This search looks for the pressure that brings the lattice parameter a of ReMoTeSe3 (P3m1) to 3.305 Å, within 0.005 Å, using rev-vdW-DF2 in VASP. Runs are possible only at 0, 1.5, 3 and 6 GPa.

At 3 GPa the result is 3.353 Å.

Pressure usually shortens the lattice parameters. With the current value too high, that points to 6 GPa, which gives 3.307 Å.

This is within the tolerance, so the search ends.